Search among 12 films with (100) faces that contain nitrogen for a band gap of 0.89 eV, tolerance 0.06 eV. Each candidate run separately with PBE in VASP. Earlier calculations give the mean nearest-neighbour distance of each candidate. They are listed below.

<table>
<tr><th>candidate</th><th>crystal structure</th><th>film</th><th>mean nearest-neighbour distance (Å)</th></tr>
<tr><td>GaIn2N3(100)</td><td>Cmc2_1</td><td>5.2 Å</td><td>2.0276</td></tr>
<tr><td>Sc5InN6(100)</td><td>C2/m</td><td>9.6 Å</td><td>2.1382</td></tr>
<tr><td>GaAlN2(100)</td><td>Pca2_1</td><td>8.2 Å</td><td>1.8485</td></tr>
<tr><td>WMoN2(100)</td><td>Pnnm</td><td>7.4 Å</td><td>2.1113</td></tr>
<tr><td>AlGaInN3(100)</td><td>–</td><td>10 Å, Ga at the surface</td><td>1.9469</td></tr>
<tr><td>AlGa2As2N(100)</td><td>I-4m2</td><td>3.8 Å</td><td>2.1659</td></tr>
<tr><td>Hf5C2N3(100)</td><td>R-3m</td><td>11.1 Å</td><td>2.1786</td></tr>
<tr><td>GaInN2(100)</td><td>Pmn2_1</td><td>6.8 Å</td><td>1.9584</td></tr>
<tr><td>AlIn2N3(100)</td><td>–</td><td>10 Å, In at the surface</td><td>1.9804</td></tr>
<tr><td>Sc4InN5(100)</td><td>I4/m</td><td>14.4 Å</td><td>2.1694</td></tr>
<tr><td>Al2GaAs2N(100)</td><td>Imm2</td><td>5.7 Å</td><td>2.0849</td></tr>
<tr><td>B3AsN2(100)</td><td>Imm2</td><td>7.1 Å</td><td>1.6275</td></tr>
</table>

Earlier results on films with (100) faces that contain nitrogen: as the mean nearest-neighbour distance rises, the band gap mostly falls. A larger mean nearest-neighbour distance usually means a smaller band gap. This guides which candidate to try.

Run 1 is Sc5InN6(100). Its band gap comes out at 0.62 eV. This is below the target, so a crystal with a smaller mean nearest-neighbour distance is next: Al2GaAs2N(100), with 2.0849 Å. It gives 0.64 eV. Under target, so smaller mean nearest-neighbour distance next. Candidate AlIn2N3(100), mean nearest-neighbour distance 1.9804 Å. Result: 0.78 eV. Linear estimate: mean nearest-neighbour distance near 1.8983 Å. Nearest remaining candidate is AlGaInN3(100), at 1.9469 Å. Got 1.03 eV. From the last two results, a straight line points to a mean nearest-neighbour distance of about 1.9657 Å. Ran GaInN2(100) (1.9584 Å): 0.87 eV. So this crystal meets the target of 0.89 eV. Search finished after five runs.